We search for the biaxial strain in the (110) plane that sets the in-plane stress of GaIn3Se4 (I422) to 1.55 GPa within 0.20 GPa. Each run uses PBEsol in VASP. Calculations are available only at -2.4, -1.2, +1.2 and +2.4 %.

At +1.2 %, the first calculation yields 0.77 GPa.

The current result is too low. It is known that more stretching needs more tensile stress. This points to +2.4 %, which yields 1.46 GPa.

The search is complete after two runs, as this result lies within the tolerance.